We want to find the biaxial strain in the (10-10) plane at which AlSb (wurtzite) has a band gap of 0.809 eV, give or take 0.010 eV. To find it, we run PBEsol in VASP 6.6.1. The set of possible runs is limited to -2.25, -1.5, -0.75 and 0 %.

Starting at -0.75 %, the result is 0.887 eV.

That's over the target, and a single run doesn't show the direction. So we try -1.5 %, and that gives 0.808 eV. That is within the tolerance, so the search ends here, after two runs.